## Screening crystals of the Cu3Au type for a target density

This search identifies, among 17 crystals of the Cu3Au type, a crystal whose density equals 9.61 g/cm³ within 0.40 g/cm³, calculating one candidate at a time (PBE, the unnamed code). For guidance, the mean atomic mass of each candidate is listed:

| candidate | mean atomic mass (u) |
|---|---|
| Co3F | 48.9 |
| SrY3 | 88.6 |
| AuAs3 | 105.4 |
| Zr3S | 76.4 |
| W3Ge | 156.0 |
| BeGe3 | 56.7 |
| BeC3 | 11.3 |
| RePb3 | 202.0 |
| CsCl3 | 59.8 |
| In3As | 104.8 |
| Cd3C | 87.3 |
| Cd3Mo | 108.3 |
| Mn3Ag | 68.2 |
| ZnBr3 | 76.3 |
| CoCl3 | 41.3 |
| Ca3C | 33.1 |
| Cs3Mg | 105.8 |

Guided by earlier results, in which crystals of the Cu3Au type with a higher mean atomic mass mostly show a higher density, the search proceeds accordingly. For ZnBr3, the first candidate, the density is 4.92 g/cm³. The result falls short of the target. Next is Cd3Mo, with a higher mean atomic mass of 108.3 u, which yields 9.40 g/cm³. This crystal fulfils the requirement, and the search is complete after two runs.